## Among crystals that contain cadmium: a crystal with a specified minimum direct gap

This brief searches 8 crystals that contain cadmium for a minimum direct gap of 3.439 eV within 0.090 eV. Candidates are calculated one by one with PBEsol+D3(BJ) in GPAW. The geometries used were relaxed with PBE+D3(BJ) in advance.

The mean atomic mass of each candidate is already known and is listed below.

```
candidate    structure  mean atomic mass (u)
CdHgCl4          P-4m2                    76
CdBr2            P-3m1                    91
CdPTe3            C2/m                   105
Cd2Hg2I5Cl3       Pmm2                   114
CdPb3O4           P4mm                   100
CaMgCd2Cl8        P2/m                    48
CdCl2             R-3m                    61
CdHgI2Br2        P-4m2                   121
```

Earlier results suggest that, within crystals that contain cadmium, the minimum direct gap is mostly smaller where the mean atomic mass is higher. This informs the next choice.

The search starts with CaMgCd2Cl8, which gives 3.668 eV. Above target. Next is CdCl2, whose mean atomic mass is higher, at 61 u. It returns 3.490 eV. The search ends with this crystal, which meets the target after two runs.